**Matching of a target band gap within a set of crystals that contain zinc**

Among 9 crystals that contain zinc, the one with a band gap of 1.14 eV, within 0.10 eV, is sought. The band gap is calculated for one candidate at a time with r2SCAN+rVV10 in the unnamed code. The following table gives the known mean atomic mass of each candidate.

```json
[
  {"candidate": "ZnSe2 (Pa-3)", "mean atomic mass (u)": 74.44},
  {"candidate": "ZnF2 (CdCl2 type)", "mean atomic mass (u)": 34.46},
  {"candidate": "ZnSnP2 (I-42d)", "mean atomic mass (u)": 61.51},
  {"candidate": "ZnO (wurtzite)", "mean atomic mass (u)": 40.69},
  {"candidate": "ZnS (zinc blende)", "mean atomic mass (u)": 48.72},
  {"candidate": "ZnF2 (rutile)", "mean atomic mass (u)": 34.46},
  {"candidate": "ZnSiN2 (Pna2_1)", "mean atomic mass (u)": 30.37},
  {"candidate": "ZnO (P6_3/mmc)", "mean atomic mass (u)": 40.69},
  {"candidate": "CaZnF4 (I4_1/a)", "mean atomic mass (u)": 30.24}
]
```

Earlier results for crystals that contain zinc show that those with a higher mean atomic mass mostly have a smaller band gap. This was used to guide the choice of candidates.

A first calculation is performed for CaZnF4 and yields a band gap of 6.03 eV. With the result above the target, ZnSe2 is selected next for its higher mean atomic mass of 74.44 u. This yields 1.16 eV. This crystal is thus the one sought, and no further candidates were calculated. In total, two runs were made.